The aim was to find which of 12 crystals that contain indium had a band gap of 0.302 eV, within 0.040 eV. The band gap was calculated for one candidate at a time with LAK in VASP. The crystal structures had been relaxed with PBE before these calculations.

The following table lists the mean atomic mass of each candidate, which was known before any calculation.

```
candidate	structure	mean atomic mass (u)
GaInSbN	Pmm2	80.1
AlIn2N3	P6_3mc	49.8
AlIn3As4	P-43m	83.9
In3Sb2P	I-4m2	103.2
Lu6InAu	Pm-3	170.2
Ga2In2As3P	Pmm2	78.1
Al3In2BN6	P3m1	33.8
InAuPtSn	F-43m	156.4
GaInN2	Cm	53.1
GaIn3N4	P3m1	58.8
Cs2InAuCl6	Pmn2_1	79.0
GaInN2	Pmc2_1	53.1
```

Earlier results for crystals that contain indium showed that those with a higher mean atomic mass mostly had a smaller band gap. This guided the choice of candidates. The search began with AlIn3As4, whose band gap came out as 0.924 eV. To bring the value down, a higher mean atomic mass was needed. InAuPtSn, with a mean atomic mass of 156.4 u, came next and gave 0.000 eV. Being too low, this pointed to a crystal with a lower mean atomic mass. The choice was In3Sb2P, with 103.2 u, and it gave 0.188 eV. The search closed without a result. From the values obtained and the rule that guided the choice of candidates, the mean atomic mass sought lay between 83.9 u and 103.2 u. Of the candidates still untried, none fell between these limits. Among the crystals computed, In3Sb2P was closest, at 0.188 eV.